At which strain along [100] under uniaxial stress does the volume per atom of Co3Ni2Si10 (C2/m) come to 12.817 Å³, within 0.007 Å³? This was determined from PET-OMat-S calculations in UPET. Runs can only be performed at the following settings: -3, -2, -1 and 0 %.

The first run, at −3 %, gives 12.773 Å³.

The value so far is too low. Since stretching a crystal usually gives it more volume, the next run uses −2 %, which gives 12.816 Å³. The result is close enough to the target of 12.817 Å³, and two runs were needed in total.